Which of 8 crystals of space group Cmmm has a formation energy of -0.573 eV/atom, within 0.070 eV/atom? The formation energy is calculated for one candidate at a time, with PBE in VASP 6.6.1. The following table gives the known mean atomic mass of every candidate.

```
candidate   mean atomic mass (u)
LaNiPt4                   162.99
Ta3VC4                     80.23
Li4BrCl3                   26.75
MnMoO4                     35.81
VCrO4                      27.82
CrCuF4                     31.92
Pr11Mn4Hg9                148.96
TiMo                       71.91
```

For crystals of space group Cmmm, earlier results indicate that a higher mean atomic mass mostly goes with a higher formation energy, and the choice of candidates is guided by this. The first candidate is CrCuF4, and its formation energy comes out as -2.043 eV/atom. Since the value lies below the target, Pr11Mn4Hg9 follows, with its higher mean atomic mass of 148.96 u. It yields -0.214 eV/atom. This is too high, so a crystal with a lower mean atomic mass is chosen next: Ta3VC4, with a mean atomic mass of 80.23 u. It gives -0.584 eV/atom. This crystal is therefore the one that was sought, and the search ends here.